This brief searches 11 crystals of space group R-3m that contain oxygen for one whose elastic constant C12 is 183.7 GPa, to within 4.0 GPa. Each candidate is calculated in turn with MACE-MPA-0, using MACE. The table lists the formation energy of each candidate, taken from earlier calculations.

| candidate | formation energy (eV/atom) |
|---|---|
| NbGeO4 | -1.900 |
| ZnPtO2 | -0.943 |
| LiSbO2 | -1.404 |
| Ca2MgP2O8 | -2.862 |
| In2CO | 0.025 |
| HfNbO4 | -3.045 |
| AuAsO2 | -0.568 |
| Zr2Hf2NbO10 | -3.345 |
| Mg2GaIn3O8 | -2.069 |
| AuPO2 | -0.445 |
| Sc3Zn2InO8 | -2.698 |

For crystals of space group R-3m that contain oxygen, earlier results suggest that the formation energy and the elastic constant C12 tend to move in opposite directions. Candidates with a higher formation energy are therefore expected to have a lower elastic constant C12.

First in line is ZnPtO2, with a calculated value of 89.8 GPa. This is too low, so a crystal with a lower formation energy is tried next: HfNbO4, whose formation energy is -3.045 eV/atom. It gives 185.8 GPa. That matches the target of 183.7 GPa, so this is the crystal that was sought.